The question here is which strain along [110] under uniaxial stress gives LiLaZn4Ge4 (P4mm) a uniaxial stress of -1.12 GPa, within 0.20 GPa. It is answered by a series of PET-OMAD-S calculations in UPET 0.3.1. Calculations are available only at the settings -3, -1.5, +1.5 and +3 %.

Starting at -3 %, the calculation produces -2.46 GPa.

At this stage the value was too low. It is known that more stretching needs more tensile stress. The search therefore turned to -1.5 %, and the result was -1.18 GPa. Since this value is within the tolerance of the target value, no further runs are needed.